Using MACE with MACE-MPA-0, runs for GeSn5N8 (Pm) at different values of biaxial strain in the (001) plane are made until the density comes within 0.01 g/cm³ of 5.61 g/cm³. Runs can be done at 0, +1, +2 and +3 % only.

Run 1, at 0 %, comes out at 5.66 g/cm³. Because stretching a crystal usually lowers its density, a value that is too high means stepping toward +2 %. Result: 5.56 g/cm³.

From the last two runs, a linear estimate gives roughly +1.0 %. The closest setting that can be run is +1 %, and it yields 5.61 g/cm³. Close enough to 5.61 g/cm³. Done after three runs.